The workflow calculates the bulk modulus of 9 crystals that contain tantalum, one at a time. It stops when a result lies within 5.00 GPa of 244.81 GPa. The calculations use PET-MAD-S 1.6 in UPET 0.3.1. For each candidate, the formation energy is already known from earlier calculations. The table shows these values.

| candidate | formation energy (eV/atom) |
|---|---|
| HfTi2TaSi4Ge4 (C222) | -0.408 |
| Ta2CS (P6_3/mmc) | -0.889 |
| TaPd8 (I4/mmm) | -0.344 |
| Ta2Nb3VN6 (P3m1) | -1.345 |
| TaNbPN (P1) | -0.846 |
| TaNbW2Si6Ge2 (Pc) | -0.269 |
| Ta2NbN3 (Imm2) | -1.361 |
| Hf2Ta3C5 (I4/mmm) | -0.894 |
| Ta2Si3Ge (Amm2) | -0.287 |

Earlier results for crystals that contain tantalum show that those with a higher formation energy mostly have a lower bulk modulus. This guides the choice of candidates.

HfTi2TaSi4Ge4 is calculated first. It gives 129.14 GPa.

The target is higher than this result. The next choice is Ta2Nb3VN6, whose formation energy is lower, at -1.345 eV/atom. It gives 290.55 GPa.

The target is lower than this result. The next choice is Hf2Ta3C5, whose formation energy is higher, at -0.894 eV/atom. It gives 241.91 GPa.

With 241.91 GPa, Hf2Ta3C5 meets the target. In total, three runs were made.